Exercise: which of 10 crystals that contain germanium has a minimum direct gap of 1.83 eV, within 0.06 eV? The minimum direct gap is calculated one candidate at a time with LDA in Elk. All structures had been relaxed with PBEsol before these calculations were made. For all candidates, the mean atomic mass is available beforehand:

```
candidate         mean atomic mass (u)
GeTe (R3m)                      100.11
GeTe (rock salt)                100.11
GeSiC2 (P-4m2)                   31.18
MgGeSeS (R3m)                    51.99
GeSe (R3m)                       75.80
Ge2SnS3 (P3m1)                   60.02
SiGe (P-6m2)                     50.36
Si3Ge (P-4m2)                    39.22
SiGeO4 (Cmmm)                    27.45
SiGe (wurtzite)                  50.36
```

For crystals that contain germanium, earlier results indicate that the minimum direct gap is mostly smaller where the mean atomic mass is higher. The choice of candidates follows this trend. Start with Si3Ge. The result is 0.54 eV. This is too low, so a crystal with a lower mean atomic mass is tried next: SiGeO4, whose mean atomic mass is 27.45 u. It gives 2.99 eV. Linear estimate from the last two points: a mean atomic mass of about 33.02 u. The closest remaining candidate is GeSiC2, at 31.18 u, which gives 1.81 eV. This is the required crystal. The search took three runs.